The aim was a volume per atom of 12.116 Å³ for YScTa2O8 (P2), within 0.010 Å³, by varying the strain along [010] under uniaxial stress. Calculations used PBEsol in VASP. Only -1, 0, +1 and +2 % are available as settings for the runs.

The first run, at 0 %, gives 12.074 Å³.
The current result is too low. Because stretching a crystal usually gives it more volume, the search moved to +2 %, which gave 12.202 Å³.
A straight line through the last two runs points to about +0.7 %. The run at +1 %, the nearest setting, gives 12.141 Å³.
The target of 12.116 Å³ lies between the results for 0 % and +1 %. These settings are neighbours. Neither result is within the tolerance, so the search ends without a match. The closest result, 12.141 Å³, came from +1 %. Interpolating linearly between the two gives about +0.6 %.